Question: at which biaxial strain in its plane does the band gap of SnPbO2 (single layer) reach 2.286 eV, within 0.020 eV? I answer it with PBE calculations in CP2K. Runs are possible at 0, +1, +2 and +4 % only, so I have to work with those points.

Starting point: 0 %, giving 2.525 eV. The first run already sat at an end of the available settings and gave a value that is too high. Only one direction is left to try. I took +2 %, which gives 2.297 eV. That is inside the tolerance, and I need no further runs.